I looked for the pressure that gives AlIn5P6 (P-4m2) a lattice parameter c of 17.332 Å, allowing 0.020 Å either way. The calculations use SCAN in VASP 6.6.1. The available runs cover 0, 1.5, 3 and 6 GPa and nothing in between.

I start at 0 GPa and get 17.427 Å.

At this point the value was too high, and it is known that pressure usually shortens the lattice parameters. Following that, I tried 3 GPa, which gave 17.248 Å.

By a linear estimate from the last two runs, the target lies near 1.6 GPa. I run the closest available setting, 1.5 GPa, and get 17.342 Å.

That is within the tolerance, so I ended the search here after three runs.